Which of 13 crystals that contain zinc has a melting point of 1343.87 K, within 20.00 K? The melting point is calculated with PBEsol in VASP 6.6.1, one candidate at a time. Melting points come from a machine-learned potential, with a correction to PBEsol.

Earlier calculations provide the Debye temperature of every candidate, listed below.

<table>
<tr><th>candidate</th><th>elastic Debye temperature (K)</th></tr>
<tr><td>Cu2ZnSnS4 (I-42m)</td><td>316.1</td></tr>
<tr><td>SrZn5 (P6/mmm)</td><td>302.8</td></tr>
<tr><td>YZn5 (P6/mmm)</td><td>374.7</td></tr>
<tr><td>CaZn5 (P6/mmm)</td><td>358.6</td></tr>
<tr><td>HfZn2 (cubic Laves)</td><td>318.6</td></tr>
<tr><td>ZnGeP2 (I-42d)</td><td>426.5</td></tr>
<tr><td>Cu2ZnSnSe4 (I-42m)</td><td>246.2</td></tr>
<tr><td>LiZn (Fd-3m)</td><td>363.9</td></tr>
<tr><td>ZnSiAs2 (I-42d)</td><td>364.8</td></tr>
<tr><td>ZrZn2 (cubic Laves)</td><td>363.6</td></tr>
<tr><td>ZnSnAs2 (I-42d)</td><td>272.5</td></tr>
<tr><td>ZnSiP2 (I-42d)</td><td>499.5</td></tr>
<tr><td>ZnGeAs2 (I-42d)</td><td>321.2</td></tr>
</table>

The choice is guided by earlier results for crystals that contain zinc: where the Debye temperature is higher, the melting point is mostly higher as well.

First candidate: ZnGeAs2, giving 861.62 K.

To bring the value up, ZnGeP2 with a higher Debye temperature (426.5 K) is calculated next: 1032.15 K.

Since the value is too low, the search moves to a higher Debye temperature: ZnSiP2 (499.5 K), giving 1347.22 K.

The result is within the tolerance, and this crystal is the one sought.